For W2N3 (P6_3/mmc), the aim was to find the pressure at which the mean nearest-neighbour distance came to 2.0485 Å, to within 0.0004 Å. This was done by calculations with r2SCAN+D3(BJ), using VASP. No settings other than 0, 1.5, 3, 4.5 and 6 GPa could be used for the runs.

A first run was made at 0 GPa. It gave 2.0504 Å. Because pressure usually brings the atoms closer together, and the value up to this point was too high, 3 GPa was taken as the next setting. It yielded 2.0463 Å.

A linear estimate from the last two runs placed the target near 1.4 GPa. The run was made at the nearest available setting, 1.5 GPa, and gave 2.0483 Å. This lay within the tolerance of the target, and the search ended there after three runs.